## Finding a crystal with a target elastic constant C11 among crystals that contain scandium

I ask which of 14 crystals that contain scandium has an elastic constant C11 of 400.53 GPa, within 7.00 GPa, and calculate the elastic constant C11 one candidate at a time with MACE-MPA-0 in MACE.

Earlier calculations give the volume per atom for each candidate, as summarised below.

\begin{tabular}{lrr}
\hline
candidate & structure & volume per atom (Å³) \\
\hline
La3ScN & Pm-3m & 27.6 \\
ScBS3 & I-4m2 & 17.6 \\
YSc3N & Pm-3m & 19.8 \\
ScZn4AlO7 & P6\_3/mmc & 11.7 \\
Sc6VTe2 & P-62m & 22.5 \\
ScGaInAs3 & I4mm & 22.6 \\
LuSc3AlN5 & R3m & 11.3 \\
ScRuBi2O6 & R3 & 13.5 \\
SrSc2PbO6 & P4/mmm & 14.1 \\
ScAlGaInS6 & R3 & 20.0 \\
ScInO2 & P6\_3/mmc & 14.8 \\
Cs2ScInH6 & Fm-3m & 19.2 \\
ScCuSn2O6 & R3 & 12.5 \\
ScPd & CsCl type & 18.2 \\
\hline
\end{tabular}

For crystals that contain scandium, earlier results indicate that the elastic constant C11 is mostly lower where the volume per atom is larger. This guides my choice.

1. SrSc2PbO6 is calculated first and gives 218.30 GPa.
2. With the result below the target, I move to ScZn4AlO7, whose volume per atom of 11.7 Å³ is smaller. The calculation gives 237.64 GPa.
3. Too low. A crystal with a smaller volume per atom comes next, namely LuSc3AlN5 at 11.3 Å³, which gives 402.54 GPa.

This crystal is the one sought, as its value is close enough to 400.53 GPa to meet the tolerance.